**A search over crystals that contain barium for a chosen net spin moment per atom**

We search 8 crystals that contain barium for a net spin moment per atom of 0.8 μB, allowing a deviation of 0.1 μB. The calculations, one candidate at a time, use PBE in CP2K 2026.2. The structures entering these calculations come from an earlier relaxation with PBEsol.

From earlier calculations we know the density of states near the Fermi level of each candidate, and these values are collected in the table that follows.

```
candidate           DOS within 0.2 eV of the Fermi level (states/eV per atom)
BaRu2PbO6 (I-42m)                                                         1.1
BaMn2P2 (I4/mmm)                                                          0.6
BaNbMnAs2 (I-4m2)                                                         0.5
BaSrRu2O6 (P4/mmm)                                                        1.0
Ba2VSiS6 (P-3m1)                                                          0.4
BaNbMnP2 (I-4m2)                                                          0.5
BaSrMn2O5 (Pmmm)                                                          0.1
Ba2TaRuO6 (Fm-3m)                                                         0.3
```

We can guide the search with a trend seen in earlier results for crystals that contain barium: where the density of states near the Fermi level is higher, the net spin moment per atom is mostly smaller. Our first choice is BaNbMnP2. Its net spin moment per atom is 0.4 μB. Too low. A crystal with a lower density of states near the Fermi level should bring us closer, so we try BaSrMn2O5 with 0.1 states/eV per atom, which gives 0.8 μB. With this result the search is over, because this crystal is the one being sought.